We want the mean nearest-neighbour distance of Co2Ni2PdPt (P3m1) to come to 2.5146 Å, give or take 0.0008 Å, and we look for the strain along [0001] under uniaxial stress that does this. Each run is a SevenNet-0 calculation in SevenNet. The available settings are -1.6, -0.8, 0, +0.8 and +1.6 %, and no others can be used for a run.

We start at 0 % and obtain 2.5087 Å. The current value is too low, and since stretching a crystal usually moves its atoms apart, we choose +1.6 % for the next run. It yields 2.5171 Å. A linear estimate from the last two runs puts the target near +1.12 %. We run at +0.8 %, the closest available setting, and get 2.5129 Å. Here the search ends without a match. The results for +0.8 % and +1.6 % lie on either side of 2.5146 Å, and both are outside the tolerance. The better of the two is +0.8 %, at 2.5129 Å. Linear interpolation puts the target at about +1.12 %.